# Screening films that contain magnesium for a chosen surface energy

Out of 13 films that contain magnesium, which one has a surface energy of 2.3 J/m² within 0.1 J/m²? Candidates are calculated one at a time with PBE in SIESTA to answer this.

The candidates and their mean nearest-neighbour distances, as obtained in earlier calculations, are as follows:

\begin{tabular}{lrrr}
\hline
candidate & crystal structure & film & mean nearest-neighbour distance (Å) \\
\hline
MgZn2CdO4(010) & Amm2 & 8.0 Å & 1.87 \\
MgTe(10-10) & wurtzite & 11.9 Å & 2.79 \\
MgTiNi2Bi2(11-20) & R3m & 6.4 Å & 2.54 \\
MgAu(110) & CsCl type & 9.2 Å & 2.83 \\
Mg3Bi2(11-20) & P-3m1 & 4.7 Å & 2.94 \\
Mg3Sc(111) & Cu3Au type & 5.2 Å & 2.99 \\
CaMg2Bi2(11-20) & P-3m1 & 4.7 Å & 2.99 \\
MgZn2O3(100) & C2 & 4.8 Å & 1.93 \\
Na2MgSn(10-10) & P6\_3/mmc & 8.7 Å & 3.01 \\
Mg2Zn(110) & C2/c & 8.6 Å & 2.89 \\
MgO(001) & rock salt & 17.0 Å & 2.13 \\
MgRh(110) & CsCl type & 8.8 Å & 2.69 \\
MgZn3O4(010) & Amm2 & 7.9 Å & 1.92 \\
\hline
\end{tabular}

Since earlier results for films that contain magnesium show that a larger mean nearest-neighbour distance mostly comes with a lower surface energy, that relation is used to decide which candidate to try.

For the first candidate, Na2MgSn(10-10), the calculated surface energy is 0.7 J/m². As the result lies below the target, the search continues with MgZn2O3(100), where the mean nearest-neighbour distance is smaller at 1.93 Å, and obtains 1.3 J/m². That is too low, so the next candidate should have a mean nearest-neighbour distance that is smaller: MgZn2CdO4(010), with 1.87 Å. It gives 2.3 J/m². This is the one we were after, which ends the search after three runs.